Which of the crystals of space group P3m1 has the wanted band gap

We seek, among 13 crystals of space group P3m1, a crystal whose band gap is 1.321 eV, to within 0.100 eV. Candidates are calculated one after another with HSE06 in PySCF 2.15.1. The crystal structures had been relaxed beforehand with a different method, PBEsol. The following table gives the known mean atomic mass of each candidate.

```
candidate,mean atomic mass (u)
GaInN2,53.14
Al2InP3,43.62
LaScO3,46.37
CdHgTeSe,129.89
In4Sb2AsP,101.09
Pb3TeSeS,143.37
Al2InSb3,89.01
YAlN2,35.98
Ga2AsP,61.34
Al2InAs3,65.59
CdPbTeSe,131.55
ScGaInN3,45.25
Al2InBi3,132.62
```

Among crystals of space group P3m1, a higher mean atomic mass has in earlier results mostly gone together with a smaller band gap. The search draws on this tendency.

Starting with ScGaInN3, we obtain 2.692 eV. The value lies above the target. A higher mean atomic mass is called for, and Al2InSb3, at 89.01 u, gives 1.360 eV. The result falls within the tolerance around the target. This crystal is therefore the one looked for, found after two runs.